Which biaxial strain in the (001) plane gives ZrH (P4_2/mmc) the mean nearest-neighbour distance we want?

We want to know at which biaxial strain in the (001) plane the mean nearest-neighbour distance of ZrH (P4_2/mmc) comes to 2.033 Å, allowing 0.001 Å either way. PBEsol calculations in VASP will tell us. In this exercise, calculations are limited to -0.8, 0, +0.8 and +1.6 %.

We start at 0 % and get 2.026 Å.

So far the value is too low. Since stretching a crystal usually moves its atoms apart, the next run uses +1.6 %, which gives 2.033 Å.

This is within the tolerance, so the search ends here.